The biaxial strain in the (001) plane at which the band gap of Sc2Al3Ga2N7 (Cm) reaches 2.069 eV, within 0.005 eV, was determined from revPBE calculations performed with SIESTA. The atomic positions and cell parameters had been optimized with PBEsol before these calculations were performed. The search is limited to the values -3.6, -2.4, -1.2 and 0 %, at which calculations can be performed.

A first run at 0 % gave 2.095 eV. The first run sat at the edge of the available settings and exceeded the target. The search therefore moved inward to -1.2 %, where the result was 2.089 eV. The result moved toward the target without reaching it. A run at -2.4 %, further in the same direction, gave 2.069 eV. This is within the tolerance, and the search was therefore ended.